Goal: find which of 9 sheets that contain bromine has a band gap of 2.974 eV, within 0.100 eV. Candidates are calculated one at a time with PBE+D3(BJ) in VASP. Earlier calculations give the following mean nearest-neighbour distance for the candidates:

<table>
<tr><th>candidate</th><th>form</th><th>mean nearest-neighbour distance (Å)</th></tr>
<tr><td>MgZnBr4</td><td>3 layers</td><td>2.640</td></tr>
<tr><td>VAsBr</td><td>single layer</td><td>2.511</td></tr>
<tr><td>PtBrCl</td><td>turned 180°, Br over Pt</td><td>2.566</td></tr>
<tr><td>SbBrO</td><td>2 layers</td><td>2.546</td></tr>
<tr><td>BiBr3</td><td>single layer</td><td>2.890</td></tr>
<tr><td>Cd3HgBr3Cl5</td><td>single layer</td><td>2.700</td></tr>
<tr><td>GaCBr</td><td>parallel, Br over Br</td><td>2.073</td></tr>
<tr><td>GdYBr6</td><td>2 layers</td><td>2.801</td></tr>
<tr><td>AuBr</td><td>3 layers</td><td>2.488</td></tr>
</table>

Among sheets that contain bromine, a larger mean nearest-neighbour distance has mostly gone with a larger band gap in earlier results, and the choice follows this. Cd3HgBr3Cl5 comes first and gives 2.698 eV. This is too low, so next is a crystal with a larger mean nearest-neighbour distance: GdYBr6, with 2.801 Å. It gives 2.278 eV. GdYBr6 goes against the expected trend and lands further from the target, so more than mean nearest-neighbour distance matters here. The search continues. Since the value is too low, we pick BiBr3, whose mean nearest-neighbour distance is larger at 2.890 Å. The result is 2.982 eV. This crystal is therefore the one looked for. Search complete after three runs.